Task: find the biaxial strain in the (001) plane at which LaSF (P4/nmm) has a lattice thermal conductivity at 300 K of 3.82 W/(m K), give or take 0.10 W/(m K). Each run uses PET-MAD-S 1.6 in UPET. Only a fixed set of settings is allowed: -1.5, 0, +1.5 and +3 %.

To begin, we take 0 %. This yields 4.77 W/(m K).

The result lies above the target, and one run gives no direction. So we also run at +1.5 %, which gives 3.83 W/(m K).

The result falls within the tolerance. No further runs are needed.